The question is at which biaxial strain in the (001) plane the Fermi velocity of Ta (bcc) comes to 5.956 ×10⁵ m/s, within 0.008 ×10⁵ m/s. It is settled by PBE calculations run in Elk. The crystal structures had been relaxed with PBEsol before these calculations. The settings open to us are limited to 0, +0.5, +1 and +1.5 %.

A first calculation at 0 % yields 6.119 ×10⁵ m/s. +0.5 % comes next, because the first run, made at an extreme setting, gave too high a value and left settings on one side only. Result: 6.083 ×10⁵ m/s. Moving further in the same direction, to +1 %, gives 6.031 ×10⁵ m/s. A straight line through the last two runs reaches the target at about +1.72 %. The nearest available setting is +1.5 %, which gives 5.957 ×10⁵ m/s. +1.5 % meets the target with 5.957 ×10⁵ m/s, after four runs.